The question is at which thickness of a film with (110) faces the band gap of CdSe (zinc blende) reaches 2.993 eV, within 0.040 eV. I answered it with PBE0@PBE calculations in GPAW. Before these calculations, the structures were relaxed with r2SCAN. At the moment the only settings I can compute are 4.3, 6.5, 8.6 and 10.8 Å.

At 8.6 Å, the first result is 2.841 eV. That lies below the target. A second run at 10.8 Å was needed to find the direction. It gives 2.687 eV.

Wrong direction. At 4.3 Å, on the other side, the result is 3.436 eV. Since the target falls between 4.3 Å and 8.6 Å, I tried 6.5 Å. That gives 2.978 eV. This one is within the tolerance. The search is finished.

The table below lists every run in the order it was done.

| thickness (Å) | band gap (eV) |
|---|---|
| 8.6 | 2.841 |
| 10.8 | 2.687 |
| 4.3 | 3.436 |
| 6.5 | 2.978 |